**Which biaxial strain in the (001) plane gives Ge2SnPbSe4 (Pm) the right effective hole mass**

At which biaxial strain in the (001) plane does Ge2SnPbSe4 (Pm) reach an effective hole mass of 0.45 mₑ, within 0.01 mₑ? We answer that by running rVV10 calculations in the unnamed plane-wave code. We can only run it at 0, +0.75, +1.5 and +2.25 %, so those are the settings to pick from.

We start at 0 % and get 0.34 mₑ. Here the first run already used the outermost setting and landed too low. With only one side left to try, we take +1.5 %, and the result is 0.41 mₑ.

If you draw a straight line through the last two points, it reaches the target near +2.36 %. So we go to +2.25 %, the closest available, and get 0.45 mₑ. That's within the tolerance of the target, so we can stop here.